The search ran over 9 crystals of space group F-43m, looking for a mean nearest-neighbour distance of 3.1763 Å within 0.0300 Å. Candidates were calculated one after another with r2SCAN in VASP 6.6.1.

The table below gave the mean atomic mass of each candidate, known before the search started.

\begin{tabular}{lr}
\hline
candidate & mean atomic mass (u) \\
\hline
Be4TeO7 & 23.0 \\
Na2CdPb & 91.4 \\
RbKLiInCl6 & 45.9 \\
SrCaZrTiO6 & 36.3 \\
KSrNbWO6 & 49.9 \\
Be4TeSe7 & 59.7 \\
BaLaAgTeO6 & 60.8 \\
CsRbAgBiCl6 & 74.8 \\
Be4TeS7 & 32.3 \\
\hline
\end{tabular}

For crystals of space group F-43m, earlier results suggested that when the mean atomic mass was higher, the mean nearest-neighbour distance was mostly larger too. That steered the choice.

Our first calculation was for BaLaAgTeO6 and gave a mean nearest-neighbour distance of 2.1593 Å.

The value was too low. Next came Na2CdPb, a crystal with a higher mean atomic mass (91.4 u), and it gave 3.1897 Å.

That matched the target of 3.1763 Å, and the search ended after two runs.